The question is which shear strain between [001] and [010] brings the mean nearest-neighbour distance of Nb4AsP3 (C2) to 2.5209 Å, within 0.0010 Å. Calculations with SevenNet-0 in SevenNet answer it. Runs are possible only at 0, +1.5, +3 and +4.5 %.

Starting at 0 % yields 2.5333 Å. The first setting lay at the edge of the range. The resulting value was too high. The search could only continue in one direction. It continued with +3 %. The value there is 2.5240 Å. The linear estimate from the last two runs is about +4.0 %. The closest setting on offer is +4.5 %. The result is 2.5191 Å. The search finds no suitable setting. +3 % and +4.5 % are adjacent, and 2.5209 Å lies between their results. Both miss the tolerance. The best of the two is +4.5 %, at 2.5191 Å. A linear estimate places the target at about +3.9 %.